It is asked which of 10 crystals of space group Amm2 has a formation energy of -1.642 eV/atom, within 0.060 eV/atom. The formation energy is calculated with PBEsol in GPAW 26.7.0 for one candidate at a time. Values of the mean atomic mass, known beforehand for every candidate, are collected in the following table.

| candidate | mean atomic mass (u) |
|---|---|
| Al3NiCuRu | 50.7 |
| Ca2InSb | 79.2 |
| Zn4AlGa7 | 64.7 |
| Ca4SbPO | 47.0 |
| Zn3CdSe4 | 78.1 |
| Sr3MgHF7 | 35.1 |
| MgZn3O4 | 35.6 |
| TaVSi4 | 57.4 |
| Pb10Te3Se3S4 | 141.0 |
| TiNbAl2 | 48.7 |

The selection makes use of the observation, from earlier results for crystals of space group Amm2, that a higher mean atomic mass is mostly accompanied by a higher formation energy.

1. As the first candidate, Al3NiCuRu is taken. Its formation energy comes out as -0.546 eV/atom.
2. This result is too high, so a crystal with a lower mean atomic mass is taken next: Sr3MgHF7, with a mean atomic mass of 35.1 u. It gives -3.326 eV/atom.
3. If the last two results are joined by a straight line, the target corresponds to a mean atomic mass of about 44.5 u. Among the remaining crystals, Ca4SbPO, at 47.0 u, lies nearest. It yields -1.679 eV/atom.

This crystal meets the target of -1.642 eV/atom within the tolerance and is thus the one that was sought. The search required three runs.